# Screening crystals that contain caesium by band gap

The question was which of 12 crystals that contain caesium has a band gap of 4.643 eV, within 0.300 eV. I calculated the band gap one candidate at a time with G0W0@PBEsol in VASP. Relaxation of the structures was done earlier, with PBE.

Each candidate's mean atomic mass was known in advance:

```
candidate	structure	mean atomic mass (u)
CsLiSO	P3m1	46.98
Cs2TeCl6	Fm-3m	67.35
Cs2SnCl6	Fm-3m	66.36
Cs2PtBr6	Fm-3m	104.48
CsClO4	F-43m	38.73
CsRbSiF6	F-43m	40.05
Cs2PtC2	P-3m1	96.98
CsPbI3	cubic perovskite	144.16
CsNbO3	Amm2	54.76
CsRbCl2O6	R3m	38.53
CsRbGeF6	F-43m	45.00
CsPbBr3	cubic perovskite	115.96
```

Earlier results for crystals that contain caesium show that those with a higher mean atomic mass mostly have a smaller band gap, so I used that to guide the choice.

CsRbCl2O6 came first and gave 8.423 eV. That is too high, so the next candidate needed a higher mean atomic mass: Cs2TeCl6, with 67.35 u. It gave 4.490 eV. That puts it within the tolerance, so I stopped the search with this crystal.